The search covers 12 crystals of three elements. The goal is a band gap within 0.2 eV of 5.9 eV, computed with HSE06 in VASP 6.6.1 for one candidate after another. Structure relaxation had been done beforehand with PBE. The following table gives the mean atomic mass, already known, for each candidate.

```
candidate         mean atomic mass (u)
Cd4TeSe3 (P3m1)                    102
TiSi3O8 (P3)                        22
Al2AsP (P2_1/m)                     40
Y2MnSe4 (spinel)                    78
TiGeO4 (P-42_1m)                    31
ZnIn2Se4 (I-42m)                    87
MgZn5O6 (Cm)                        37
MgHgS2 (P-4m2)                      72
YTaO4 (P2/c)                        56
LiAlS2 (P3m1)                       25
Cu2HgI4 (I-42m)                    119
Si2GeN4 (P2_1/m)                    26
```

The choice follows a trend from earlier results for crystals of three elements: where the mean atomic mass is higher, the band gap is mostly smaller.

The first calculation, for Cd4TeSe3, gives a band gap of 0.9 eV.

Since the value falls short of the target, we pick TiSi3O8, with a lower mean atomic mass of 22 u. Its result is 6.0 eV.

This is the crystal the search was looking for. It took two runs.